This page records a search for the biaxial strain in the (010) plane that brings the volume per atom of ScAlN2 (C2/m) to 10.400 Å³ (tolerance 0.030 Å³), using PBE as implemented in VASP. Results can be obtained at -1.6, -0.8, 0, +0.8 and +1.6 %, but not at intermediate or further settings.

Starting at 0 %, the calculation returns 10.136 Å³.

So far the value is too low. It is known that stretching a crystal usually gives it more volume. The search therefore continues with +1.6 %, and the result is 10.396 Å³. The result is within the tolerance, so no further runs are needed. The search required two runs in total.